Target: an electron affinity of 3.992 eV for CdSiN2 (Pna2_1), within 0.004 eV, reached by adjusting the thickness of a film with (010) faces. Each run is an SCAN+rVV10 calculation in VASP. Structures were relaxed beforehand with HSE06, not with the method used here. Runs are restricted to the settings 6.7, 10, 13.3 and 16.7 Å.

At 16.7 Å, the first result is 3.972 eV.

An extreme setting was used first and produced a result below the target. Only one side of the range is left to search. 13.3 Å gave 3.994 eV. The target is reached within the tolerance, and the search is stopped.